### Finding the pressure that gives CdSiSbN (P3m1) a chosen mean nearest-neighbour distance

At which pressure does the mean nearest-neighbour distance of CdSiSbN (P3m1) reach 2.0673 Å, within 0.0004 Å? We answer this with calculations using r2SCAN in GPAW 26.7.0. The runs are limited to 0, 0.5, 1 and 1.5 GPa.

The first run is at 0 GPa. It gives 2.0734 Å. The last result was too high. The next step follows from the fact that pressure usually brings the atoms closer together. We therefore try 0.5 GPa. The run gives 2.0703 Å. Draw a straight line through the last two results. It meets the target near 0.98 GPa. The closest setting we can use is 1 GPa, which gives 2.0673 Å. This value is close enough to the target. No further runs are needed.

All runs just described are gathered in the table below. Read it from top to bottom to follow the order of the work.

| pressure (GPa) | mean nearest-neighbour distance (Å) |
|---|---|
| 0 | 2.0734 |
| 0.5 | 2.0703 |
| 1 | 2.0673 |